For KCl (rock salt), we seek the share of Cl replaced by I giving a Poisson's ratio of 0.278, with a tolerance of 0.001, from PBEsol calculations carried out in VASP 6.6.1. Calculations are available only at 0, 25, 50, 75 and 100 %.

We begin at 75 %, which gives 0.281. With the value too high and only one point available, the direction is unclear. A second run at 25 % gives 0.274. Drawing a straight line through the last two results gives about 54 % for the target. At 50 %, the nearest setting available, the result is 0.278. The result meets the target of 0.278 within the tolerance, ending the search after three runs.

In order of execution, the runs are as follows.

| share replaced (%) | Poisson's ratio |
|---|---|
| 75 | 0.281 |
| 25 | 0.274 |
| 50 | 0.278 |